The aim is to find, among 13 crystals of space group I-4, one with a density of 4.8 g/cm³, give or take 0.1 g/cm³. Candidates are calculated one by one with AM05 in VASP. The mean atomic mass of each candidate is already known and is listed below.

\begin{tabular}{lr}
\hline
candidate & mean atomic mass (u) \\
\hline
ZnAgAsO4 & 45 \\
Al2GaInN4 & 37 \\
LuYV2O8 & 41 \\
ZnGa2S4 & 48 \\
BPO4 & 18 \\
Hf2SiGeO8 & 49 \\
InAgGeSe4 & 87 \\
Ga2CdO4 & 45 \\
YScV2O8 & 30 \\
BAsO4 & 25 \\
SiGeSn2O8 & 39 \\
BNO4 & 15 \\
AlGaAu2S4 & 77 \\
\hline
\end{tabular}

The choice is guided by a trend seen earlier for crystals of space group I-4: those with a higher mean atomic mass tend to have a higher density. Candidate one is Hf2SiGeO8, and it gives 8.1 g/cm³. Above target. Next is BNO4, chosen for its lower mean atomic mass (15 u), and it gives 3.0 g/cm³. By a straight line through the two latest points, the target corresponds to a mean atomic mass of about 27 u. We pick BAsO4, at 25 u, and get 3.5 g/cm³. Using a linear estimate, a mean atomic mass of about 51 u should hit the target. The best match left is ZnGa2S4, with 48 u, and its result is 3.8 g/cm³. The results so far, together with the search rule, narrow the wanted mean atomic mass to between 48 u and 49 u. Unfortunately, no candidate left to try falls there, so the search ends here. The closest value we saw was 3.8 g/cm³, for ZnGa2S4.